This section determines the biaxial strain in the (0001) plane required for Ti2TeSe3 (P3m1) to reach a strain normal to the plane of 0.440 % within 0.090 %. All runs were performed in GPAW 26.7.0 at the PBE+D3(BJ) level. Runs can be carried out at -1, -0.5, +0.5 and +1 % and at no other settings.

The first run, at +0.5 %, gave -0.388 %.

It is known that a crystal that is stretched in a plane usually gets thinner across it. Because the current value is too low, -0.5 % was chosen next, and it yielded 0.438 %.

The required value of 0.440 % is reproduced within the tolerance. No further settings were tried.